## Single layers: selection by electron affinity

Target: an electron affinity of 5.3 eV, within 0.1 eV. Candidates: 8 single layers. Each is calculated in turn with LDA, using GPAW. The crystal structures were relaxed beforehand with PBEsol. From earlier calculations, the candidates have the following band gaps:

```
candidate,band gap (eV)
SrBiSe2F,0.67
BiSb3Se6,0.49
LiBiCl4,2.73
GeSnSe2S2,0.40
Sb2S3,1.06
Sr3SO6,2.53
MnBi2Se4,0.45
Zr2SeS3,0.63
```

The choice uses a trend from earlier results for single layers: where the band gap is larger, the electron affinity is mostly smaller.

First candidate: GeSnSe2S2, with 5.7 eV. The result is above the target. A larger band gap is needed, so SrBiSe2F (0.67 eV) comes next and gives 4.8 eV. By a straight line through the last two points, the target lies near a band gap of 0.52 eV. BiSb3Se6, with 0.49 eV, comes closest and gives 5.2 eV. That is the crystal we were looking for, found after three runs.